For Bi (bcc), the volume per atom is to be found at which the pressure comes to 4.1 GPa ± 0.4 GPa. Each setting is calculated with BLYP in the unnamed plane-wave code. Within this protocol, a run can be made at each of 31.117, 31.608, 35.731 and 37.108 Å³, and at no setting outside this list.

At 35.731 Å³, the starting point, the calculation gives -1.6 GPa. So far the result is too low. It is known that a smaller volume means a higher pressure. The search therefore continues with 31.608 Å³, and the calculation returns 3.9 GPa. This value satisfies the tolerance, so the protocol stops at this point.